# Looking for the strain along [0001] under uniaxial stress that gives InAlN2 (P3m1) the wanted minimum direct gap

At which strain along [0001] under uniaxial stress does the minimum direct gap of InAlN2 (P3m1) come to 0.866 eV, give or take 0.010 eV? We answer this with PBEsol runs in VASP. The available settings are limited to -1.5, -0.75, 0, +0.75 and +1.5 %, and the answer must be sought among these.

First run at 0 %: 0.932 eV. That is too high, and one run doesn't show which way to go, so we tried +0.75 % next. It gives 0.871 eV. Close enough to 0.866 eV, so we're done.